Finding the biaxial strain in the (11-20) plane that gives AlGaBiAs (R3m) a chosen mean nearest-neighbour distance

For AlGaBiAs (R3m), which biaxial strain in the (11-20) plane gives a mean nearest-neighbour distance of 2.5728 Å, within 0.0009 Å? We answer this with calculations in VASP, using PBE. Calculations can be run only at the following settings: -0.5, 0, +0.5 and +1 %.

The search starts at 0 %. The result there is 2.5683 Å.

So far the result is too low. Given that stretching a crystal usually moves its atoms apart, the setting on the side indicated is +0.5 %, and it yields 2.5732 Å.

Since this is close enough to 2.5728 Å, the search ends at this point.

If we interpolate between the runs, the value of exactly 2.5728 Å corresponds to about +0.459 %.